Selecting among crystals that contain silicon by minimum direct gap

To find which of 16 crystals that contain silicon reaches a minimum direct gap of 1.46 eV within 0.20 eV, the candidates are calculated one after another with GPAW at the SCAN level. Structural relaxation preceded the calculations and was performed with PBEsol.

Each candidate's mean atomic mass, known from the outset, is collected in the table that follows.

```
candidate	mean atomic mass (u)
ZnSiN2 (P3m1)	30.37
SiO2 (fluorite)	20.03
SiO2 (P1)	20.03
SrGaSiH (P3m1)	46.61
Mg2SiGeO6 (R3)	24.53
SiGeO4 (P-42_1m)	27.45
SnSiO4 (Cmmm)	35.13
SiC (R-3m)	20.05
MgSiN2 (R3m)	20.10
Si2GeSnSe8 (P2)	73.27
SiC (P3m1)	20.05
GeSiC2 (P-4m2)	31.18
ZrSi2GeO8 (I-4)	29.00
ZrSiC2 (P3m1)	35.83
Si3SnO8 (C2)	27.58
Si3Sn (P-4m2)	50.74
```

For crystals that contain silicon, earlier results show that the mean atomic mass and the minimum direct gap mostly move in opposite directions, with a higher mean atomic mass usually coinciding with a smaller minimum direct gap, and the search made use of this.

1. The search starts with SnSiO4, for which the calculation gives 2.86 eV.
2. As the result exceeds the target, the search turns to a crystal with a higher mean atomic mass, namely SrGaSiH (46.61 u), and obtains 1.43 eV.

This crystal is therefore the one that was sought, and the search ended there.